Fe5Ni3 (C2): choice of strain along [010] under uniaxial stress for a target density of states near the Fermi level

PBEsol calculations in VASP are used to find the strain along [010] under uniaxial stress that gives Fe5Ni3 (C2) a density of states near the Fermi level of 0.867 states/eV per atom. A result within 0.009 states/eV per atom counts as a match. No setting other than -4.5, -3, -1.5 and 0 % is open for a run.

The first calculation is done at -1.5 %. It gives 0.851 states/eV per atom.

The value lies below the target. A second point is needed. At -3 %, the result is 0.894 states/eV per atom. The search ends without a match. The target of 0.867 states/eV per atom falls between the results for the neighbouring settings -3 % and -1.5 %. Neither result is within the tolerance. The best is -1.5 %, with 0.851 states/eV per atom. A straight line between them would reach the target at about -2.1 %.